**Tuning the formation energy of PdSe2 (Pa-3) by share of Pd replaced by Pt**

The aim is to find the share of Pd replaced by Pt that brings the formation energy of PdSe2 (Pa-3) to -0.253 eV/atom, within 0.003 eV/atom. Each run is a MACE-MPA-0 calculation in MACE. For reference, the available settings are 0, 25, 50, 75 and 100 %, and no others.

The first run, at 0 %, gives -0.281 eV/atom. Since the first run already used the outermost setting and fell short, only one side of the range is left to try. With 25 %, the value comes out at -0.268 eV/atom. A straight line through the last two runs reaches the target at about 54 %. The nearest available setting is 50 %, which gives -0.253 eV/atom. This lies within the tolerance, so the search ends after three runs.